## A search through crystals that contain selenium for a wanted mean nearest-neighbour distance

To find the crystal among 13 crystals that contain selenium whose mean nearest-neighbour distance is 2.425 Å, within 0.020 Å, the candidates were calculated one by one with VASP at the rev-vdW-DF2 level.

The following table gives the mean atomic mass of each candidate, which was known before the search.

| candidate | structure | mean atomic mass (u) |
|---|---|---|
| Bi4Sb2Te3Se4S2 | P-1 | 123 |
| ZnGeSeS | P-6m2 | 62 |
| TiPtSe4 | C2/m | 93 |
| HfPtSe2S2 | P-3m1 | 99 |
| Ge4TeSe2S | Cm | 76 |
| ReMoSe4 | P2_1/m | 100 |
| Ge4SeS3 | Imm2 | 58 |
| Sn3Se2S4 | Cm | 71 |
| TaMoTe2Se2 | P3m1 | 115 |
| CrAsSe3 | C2/m | 73 |
| Ta2WMoSe8 | Imm2 | 106 |
| TiPtSe4 | P-3m1 | 93 |
| InBi3Se6 | R3m | 122 |

Among crystals that contain selenium, previous results suggest that when the mean atomic mass is higher, the mean nearest-neighbour distance is mostly larger too, so this relation was used to select candidates.

1. The first calculation was done for Ge4TeSe2S, and the result is 2.541 Å.
2. The result is too high, which points to a lower mean atomic mass. The next candidate is therefore Ge4SeS3, with a mean atomic mass of 58 u, and it gives 2.423 Å.

This value is sufficiently close to the target, so this crystal is the one the search was aiming for.